Tuning the volume per atom of C (diamond) by uniaxial strain along z

The uniaxial strain along z required for C (diamond) to have a volume per atom of 5.79 Å³, within a tolerance of 0.02 Å³, is found through a series of PBEsol calculations in the unnamed code. Runs can be carried out at -3, -2.5, -2, -1.5, -1, -0.5, 0, +0.5, +1, +1.5, +2 and +3 %, and at no other setting.

Starting at 0 %, the calculation returns 5.61 Å³. It is known that stretching a crystal usually gives it more volume. As the result so far is too low, the search moves to +2 %, where the value is 5.72 Å³.

By a linear estimate through the last two points, the target lies at about +3.27 %. The next run therefore uses +3 % and gives 5.78 Å³. The target of 5.79 Å³ is thereby met within the tolerance, and the search ends after three runs.